For AlNi (CsCl type), we search for the share of Al replaced by Ge that brings the density to 7.35 g/cm³, allowing a deviation of 0.10 g/cm³. All runs use PET-OMat-S in UPET. Only the following settings are available for runs: 0, 25, 50, 75 and 100 %.

The first run, at 100 %, gives 8.31 g/cm³. The result at the extreme setting exceeds the target, which leaves settings on a single side. Of these, 75 % is the next to run, and it returns 7.87 g/cm³.

If the value changes linearly, the target lies at about 45 %. So we take 50 %, the nearest setting, and find 7.32 g/cm³. This meets the target: at 50 % the value is 7.32 g/cm³, after three runs.